# Screening crystals that contain aluminium by effective electron mass

Here the task is to find, among 11 crystals that contain aluminium, a crystal with an effective electron mass of 0.346 mₑ, within 0.010 mₑ. The effective electron mass is calculated in GPAW with GLLB-SC, candidate by candidate. Relaxation of the crystal structures had been done with PBEsol before the present calculations. The table below lists the minimum direct gap of each candidate, taken from calculations made earlier.

| candidate | structure | minimum direct gap (eV) |
|---|---|---|
| AlInAs2 | I-42d | 1.66 |
| CdAl2O4 | spinel | 5.06 |
| Al3BAs4 | Amm2 | 0.83 |
| AlInAs2 | P3m1 | 1.20 |
| SrAlGeH | P3m1 | 2.08 |
| AlBP2 | R3m | 2.00 |
| AlBiO3 | R3c | 5.11 |
| CsAlO2 | Fd-3m | 8.21 |
| BaAlSiH | P3m1 | 2.03 |
| KAlSiO4 | P31c | 8.63 |
| Al2InN3 | I-4m2 | 3.12 |

Previous results for crystals that contain aluminium show minimum direct gap and effective electron mass rising mostly together, those with a larger minimum direct gap having a larger effective electron mass. This guides the selection.

First, BaAlSiH is calculated. Its effective electron mass comes out as 0.367 mₑ. To bring the value down, a crystal with a smaller minimum direct gap is needed. AlInAs2 (I-42d), with 1.66 eV, gives 0.085 mₑ. The result is too low. The next candidate therefore has a larger minimum direct gap: AlBP2, at 2.00 eV, which gives 0.339 mₑ. This crystal is therefore the one sought, and the search ends.